Calculations with PBEsol in VASP 6.6.1 are used to find the biaxial strain in the (010) plane that gives FeSb2 (Pnnm) a density of 8.60 g/cm³, with a tolerance of 0.02 g/cm³. Runs are available at -2.25, -1.5, -0.75 and 0 % and at no intermediate or further settings.

The run at -0.75 % is the first and gives 8.69 g/cm³. Because stretching a crystal usually lowers its density, a value that is too high indicates which side to search. The next setting was 0 %, and the result was 8.59 g/cm³. This is within the tolerance, so the search ends after two runs. An interpolation between the runs gives about -0.075 % for exactly 8.60 g/cm³.